Finding the biaxial strain in the (001) plane at which SiC7 (P-43m) reaches a target volume per atom

The volume per atom of SiC7 (P-43m) is to reach 7.17 Å³, within 0.01 Å³, by a suitable choice of biaxial strain in the (001) plane. Calculations with GFN1-xTB in tblite 0.8.0 find it. The search is restricted to 0, +0.8, +1.6 and +2.4 %, since no other settings can be run.

The first run, at 0 %, gives 6.96 Å³. Because stretching a crystal usually gives it more volume, a result that is too low calls for +1.6 % next. It gives 7.10 Å³. Drawing a straight line through the last two points puts the target near +2.40 %. We run the nearest setting, +2.4 %, and get 7.17 Å³. This matches 7.17 Å³ within the tolerance, which ends the search.